**Setting the strain along [0001] under uniaxial stress to hit a target maximum atomic spin moment for VSn2S6 (P-3m1)**

To find the strain along [0001] under uniaxial stress that gives VSn2S6 (P-3m1) a maximum atomic spin moment of 1.368 μB (within 0.004 μB), I ran VASP 6.6.1 with r2SCAN+rVV10 at several settings. The structures were relaxed with rev-vdW-DF2 before these calculations. Keep in mind that the settings are limited to -1.5, 0, +1.5 and +3 %.

First I tried 0 %. The result was 1.388 μB.
That is too high. One run doesn't tell which way to go, so I ran a second one at -1.5 %. It gave 1.415 μB.
A straight line through the last two runs reaches the target at about +1.1 %. The nearest available setting is +1.5 %. It gave 1.367 μB.
This lies within the tolerance of the target. The search took three runs.

All runs are in the table below, first to last.

| strain (%) | max. spin moment of an atom (μB) |
|---|---|
| 0 | 1.388 |
| -1.5 | 1.415 |
| 1.5 | 1.367 |